Find the pressure for which the mean nearest-neighbour distance of Mn3CdTe4 (P-3m1) equals 2.8476 Å, within 0.0050 Å. The calculations use PBE and run in GPAW 26.7.0. Only the following settings can be computed: 0, 1.5, 3, 4.5 and 6 GPa.

The first run is at 0 GPa. It gives 2.9025 Å. We have a value that is too high. It is known that pressure usually brings the atoms closer together. This points to 1.5 GPa as the next setting. That run gives 2.8740 Å.

A linear estimate from the last two runs gives about 2.9 GPa. The nearest available setting is 3 GPa. There we get 2.8472 Å. This is within the tolerance, so the search ends.